**Dependence of the minimum direct gap of Ti2N2O (Cc) on the biaxial strain in the (001) plane and search for a target value**

Runs at different values of the biaxial strain in the (001) plane were performed with PBE in Quantum ESPRESSO in order to bring the minimum direct gap of Ti2N2O (Cc) to 1.61 eV, within 0.01 eV. Only the settings -3.6, -2.4, -1.2 and 0 % could be sampled in the runs.

Starting at 0 %, the calculation yields 1.47 eV. A value that was too low was obtained at the extreme setting used first, so that only one side of the range was left to be searched. The calculation with −1.2 % gave 1.51 eV. Assuming a linear dependence between the last two points, the target would be reached at about −4.2 %. At −3.6 %, the nearest setting available, 1.61 eV is obtained. The result therefore agrees with the target of 1.61 eV within the tolerance, so no further runs were made. In total, three runs were required.

The runs are summarized below in chronological order.

| strain (%) | minimum direct gap (eV) |
|---|---|
| 0 | 1.47 |
| −1.2 | 1.51 |
| −3.6 | 1.61 |